We look among 15 crystals of four elements for a formation energy of -1.0846 eV/atom within 0.1000 eV/atom, calculating one candidate after another with SevenNet-0 in SevenNet 0.13.0.

Earlier calculations give the mean nearest-neighbour distance of each candidate:

| candidate | structure | mean nearest-neighbour distance (Å) |
|---|---|---|
| Ti4MoCN4 | Imm2 | 2.11 |
| Hf2NbGeO8 | C2/m | 2.16 |
| ScGaCu2O4 | P-3m1 | 1.91 |
| In6AsPO8 | P23 | 2.02 |
| Mg2TiSiO6 | R-3 | 1.88 |
| MnAl4CoNi4 | P4mm | 2.48 |
| Sc2TaNbO8 | P2 | 1.97 |
| Zn4Te2SeS | C2/m | 2.70 |
| Ba2TaAlO6 | Fm-3m | 2.17 |
| LaYCo4P4 | C2/m | 2.39 |
| TiVSi2Ge2 | C2 | 2.56 |
| Zr2TiPb3O9 | Amm2 | 2.08 |
| Ba3Al2SnO8 | Cm | 2.05 |
| NiPdSiGe | Pm | 2.40 |
| NaLaHf2O6 | Amm2 | 2.15 |

The choice is guided by earlier results for crystals of four elements: a larger mean nearest-neighbour distance mostly means a higher formation energy. The first run, for Hf2NbGeO8, gives -2.6323 eV/atom. Below the target, so a larger mean nearest-neighbour distance is needed: MnAl4CoNi4, at 2.48 Å, gives -0.5384 eV/atom. A linear estimate places the target near a mean nearest-neighbour distance of 2.40 Å. Of the remaining candidates, NiPdSiGe (2.40 Å) is closest and yields -0.4684 eV/atom. Against the rule of thumb, NiPdSiGe lands further from the target. Mean nearest-neighbour distance alone does not decide, and the search goes on. To come down, the search turns to a smaller mean nearest-neighbour distance: Ba2TaAlO6 (mean nearest-neighbour distance 2.17 Å) yields -3.0289 eV/atom. By a straight line through the last two results, the target lies at a mean nearest-neighbour distance of about 2.34 Å, so LaYCo4P4 (2.39 Å) is next: -1.0185 eV/atom. This matches -1.0846 eV/atom within the tolerance, so this crystal is the one looked for.